### Searching crystals of the CsCl type for a wanted maximum zone-centre phonon frequency without LO shift

This section looks for a crystal among 15 crystals of the CsCl type whose maximum zone-centre phonon frequency without LO shift is 62.47 cm⁻¹, give or take 9.00 cm⁻¹. Candidates are calculated one by one with PBEsol in Quantum ESPRESSO 7.5.

Each candidate's bulk modulus has been calculated before, and the values are gathered here.

```json
[
  {"candidate": "ZnAu", "bulk modulus (GPa)": 146.24},
  {"candidate": "YZn", "bulk modulus (GPa)": 67.13},
  {"candidate": "SrTl", "bulk modulus (GPa)": 30.46},
  {"candidate": "MgTl", "bulk modulus (GPa)": 39.22},
  {"candidate": "VFe", "bulk modulus (GPa)": 229.21},
  {"candidate": "CsCl", "bulk modulus (GPa)": 18.57},
  {"candidate": "CsAu", "bulk modulus (GPa)": 15.46},
  {"candidate": "TlCl", "bulk modulus (GPa)": 31.53},
  {"candidate": "CaHg", "bulk modulus (GPa)": 42.47},
  {"candidate": "CaTl", "bulk modulus (GPa)": 37.50},
  {"candidate": "AlPt", "bulk modulus (GPa)": 203.26},
  {"candidate": "SrHg", "bulk modulus (GPa)": 33.33},
  {"candidate": "MgRh", "bulk modulus (GPa)": 128.62},
  {"candidate": "LiMg", "bulk modulus (GPa)": 26.39},
  {"candidate": "VMn", "bulk modulus (GPa)": 264.48}
]
```

The choice is guided by earlier results for crystals of the CsCl type: those whose bulk modulus is higher mostly have a maximum zone-centre phonon frequency without LO shift that is higher.

Starting with CaTl, the calculation gives 134.99 cm⁻¹.

That is too high, so we turn to a crystal with a lower bulk modulus: CsAu, whose bulk modulus is 15.46 GPa. It gives 60.05 cm⁻¹.

That makes it the crystal the search was after, and it ends after two runs.